Task: find the thickness of a film with (110) faces at which the minimum direct gap of ZnO (P4_2/mnm) reaches 1.543 eV within 0.040 eV, using PBEsol calculations in CP2K. Only the settings 5.9, 9.8, 13.7 and 17.6 Å are available for runs.

The run at 17.6 Å comes out at 0.829 eV. Since the first run, at an end setting, already gave a value that is too low, only one side is left. Next: 9.8 Å, giving 1.079 eV. Going on in the same direction, the run at 5.9 Å gives 1.553 eV. This matches 1.543 eV within the tolerance. The search ends after three runs.